Using SIESTA 5.4.2 with AM05, we search for the pressure at which Ni4GeSn (P-6m2) reaches a lattice parameter a of 4.1159 Å, within 0.0020 Å. Calculations are available only at the following settings: 0, 2.5, 5 and 7.5 GPa.

A first run at 0 GPa yields 4.1338 Å. The value so far is too high. Since pressure usually shortens the lattice parameters, the next setting should lie on the side this indicates, so we try 5 GPa. It gives 4.1002 Å. From a straight line through the two most recent results, the target lies at about 2.7 GPa. So the next run is at 2.5 GPa, the nearest available setting. It gives 4.1168 Å. This is within the tolerance of the target, so the search ends here.